Picking from crystals that contain calcium a crystal with the right band gap

To find a crystal with a band gap of 1.586 eV (within 0.100 eV) among 12 crystals that contain calcium, I ran LDA calculations in CP2K, one candidate after another.

For each candidate, the formation energy is known from earlier work, and I've listed it below.

| candidate | formation energy (eV/atom) |
|---|---|
| Ca2PBr (P-6m2) | −1.51 |
| Ca5S4O (I4/mmm) | −2.44 |
| CaLa2TiO6 (P2_1/c) | −3.60 |
| CaGe2 (I4/mmm) | −0.34 |
| CaB6 (Pm-3m) | −0.39 |
| CaPbO3 (R-3) | −2.08 |
| Ca4Te3Se (Pm-3m) | −1.81 |
| Ca3AsF3 (Pm-3m) | −2.69 |
| CaLaScO4 (I4mm) | −2.99 |
| Ca3AsCl3 (Pm-3m) | −2.21 |
| Ca2InSb (Amm2) | −0.78 |
| CaSiSnO5 (C2/c) | −2.77 |

Among crystals that contain calcium, a higher formation energy usually goes with a smaller band gap, at least in earlier results. That steered which candidates I picked.

1. The first candidate was Ca5S4O, with a band gap of 1.923 eV.
2. Too high, so I moved to a crystal with a higher formation energy, namely Ca3AsCl3 (−2.21 eV/atom), which gave 1.589 eV.

So this is the crystal in question, and the search ended after two runs.